Selecting from crystals that contain arsenic a crystal with a wanted mean nearest-neighbour distance

Which of these 9 crystals that contain arsenic reaches a mean nearest-neighbour distance of 1.9086 Å, within 0.0300 Å? Candidates are calculated singly with MACE-MPA-0+D3(BJ) in MACE 0.3.16.

For each candidate, the mean atomic mass is given:

| candidate | mean atomic mass (u) |
|---|---|
| Ca5As3H (P6_3/mcm) | 47.35 |
| Al3Ga3Sb2As3P (P31m) | 65.78 |
| GaBAs2 (R3m) | 57.59 |
| Hg2GeSnAs3P (P1) | 106.03 |
| Zr4As4C (I4/mmm) | 75.18 |
| CaAs2O6 (P-31m) | 31.77 |
| CaSbAsO6 (P312) | 36.97 |
| In8As5P3 (P2) | 86.63 |
| AlIn3As4 (P3m1) | 83.89 |

For crystals that contain arsenic, earlier results show that those with a higher mean atomic mass mostly have a larger mean nearest-neighbour distance, so the choice follows mean atomic mass.

1. Calculating Al3Ga3Sb2As3P first yields a mean nearest-neighbour distance of 2.4448 Å.
2. This is too high, so a crystal with a lower mean atomic mass comes next: CaAs2O6, with a mean atomic mass of 31.77 u. It gives 1.9160 Å.

This is the one looked for. It agrees with 1.9086 Å within the tolerance.